Calculations with PBE in Quantum ESPRESSO serve to locate the pressure at which C (diamond) reaches a density of 3.569 g/cm³, within 0.005 g/cm³. The available settings were limited to 0, 4, 8 and 12 GPa.

A first run is made at 12 GPa and gives 3.599 g/cm³. It is known that pressure raises the density. With the current value too high, this points to 8 GPa, and the result there is 3.568 g/cm³. Here the target of 3.569 g/cm³ is met within the tolerance, after two runs in total.